The mean nearest-neighbour distance of crystals that contain aluminium: a search for a given value

Among 13 crystals that contain aluminium, a crystal with a mean nearest-neighbour distance of 2.4620 Å within 0.0200 Å is sought. The candidates are calculated one after another with PET-OMAD-S+D3(BJ) in UPET.

For all candidates the mean atomic mass is available beforehand, as given below.

```json
[
  {"candidate": "Al3InAs2N2", "structure": "C2", "mean atomic mass (u)": 46.70},
  {"candidate": "Al3In2As5", "structure": "Imm2", "mean atomic mass (u)": 68.52},
  {"candidate": "AlGa2As3", "structure": "P3m1", "mean atomic mass (u)": 65.20},
  {"candidate": "Al2GaN3", "structure": "P3m1", "mean atomic mass (u)": 27.62},
  {"candidate": "AlGa3BiAs3", "structure": "Amm2", "mean atomic mass (u)": 83.74},
  {"candidate": "YScAl2N4", "structure": "P3m1", "mean atomic mass (u)": 30.48},
  {"candidate": "Al2GaAs3", "structure": "Imm2", "mean atomic mass (u)": 58.08},
  {"candidate": "Sc2Al3GaN6", "structure": "Amm2", "mean atomic mass (u)": 27.05},
  {"candidate": "Al2AsP", "structure": "R3m", "mean atomic mass (u)": 39.96},
  {"candidate": "AlInP2", "structure": "Pmn2_1", "mean atomic mass (u)": 50.94},
  {"candidate": "AlGa2As3", "structure": "I-4m2", "mean atomic mass (u)": 65.20},
  {"candidate": "AlGaInN3", "structure": "P3m1", "mean atomic mass (u)": 42.26},
  {"candidate": "Al2PN", "structure": "P3m1", "mean atomic mass (u)": 24.74}
]
```

In earlier results for crystals that contain aluminium, crystals with a higher mean atomic mass were mostly found to have a larger mean nearest-neighbour distance, and this was taken into account in choosing the next candidate.

1. A value of 2.4298 Å is found for the first candidate, AlGa2As3 (I-4m2).
2. The value is too low, and Al3In2As5, having a higher mean atomic mass of 68.52 u, is therefore examined. It gives 2.4658 Å.

This crystal is therefore the one that was sought, and the search was concluded after two runs.